Identification of a crystal with a specified maximum zone-centre phonon frequency without LO shift among crystals of four elements

Among 9 crystals of four elements, the one with a maximum zone-centre phonon frequency without LO shift of 362.5 cm⁻¹, within 10.0 cm⁻¹, is sought. The maximum zone-centre phonon frequency without LO shift is calculated with PET-MAD-S 1.6 in UPET for one candidate at a time. Earlier calculations provide the volume per atom for each candidate. These values are collected below.

```
candidate,structure,volume per atom (Å³)
Zr3HfMo2N6,P-3m1,11.6
HfTi2MoN4,Pmm2,10.1
ScIn2BN4,Pm,12.7
SrLi2Ta2Se7,I4/mmm,22.9
Zn2Pb3Te4Se,C2/m,32.4
Zr3HfCN3,R3m,12.3
Ga2SbAsP2,Imm2,24.3
HfNb4C2N3,R3m,11.3
ScAlIn2N4,Cm,13.9
```

Among crystals of four elements, earlier results show that the maximum zone-centre phonon frequency without LO shift is mostly lower where the volume per atom is larger. The candidates are chosen with this in mind.

1. A first calculation is made for HfTi2MoN4, yielding 699.8 cm⁻¹.
2. This result is above the target, so a crystal with a larger volume per atom is taken next: SrLi2Ta2Se7, whose volume per atom is 22.9 Å³. It gives 361.5 cm⁻¹.

This crystal is therefore accepted as the one looked for, and the search is concluded.